Here the question is which crystal among 9 crystals of space group P-4c2 reaches a volume per atom of 16.1 Å³, within 0.1 Å³. We calculate the volume per atom candidate by candidate with PBE in VASP 6.6.1.

To guide the choice, the table below lists the mean atomic mass of each candidate, which is already known.

\begin{tabular}{lr}
\hline
candidate & mean atomic mass (u) \\
\hline
CoRu3Si6 & 53 \\
Ga2Ni2Sn & 75 \\
CoRuP3 & 51 \\
CoRuSi3 & 49 \\
NiRu3Ge6 & 80 \\
Mn2Ga2Ge & 64 \\
MnGa3Ru & 73 \\
Co2NiSi2 & 47 \\
MnRu3Sn6 & 107 \\
\hline
\end{tabular}

We can guide the search with a trend seen in earlier results for crystals of space group P-4c2: where the mean atomic mass is higher, the volume per atom is mostly larger as well. As a first candidate we take Co2NiSi2, which gives 12.1 Å³. Because the value is below the target, we look for a higher mean atomic mass and take Ga2Ni2Sn (75 u). Its result is 16.2 Å³. With this result the search is over, because this crystal is the one being sought.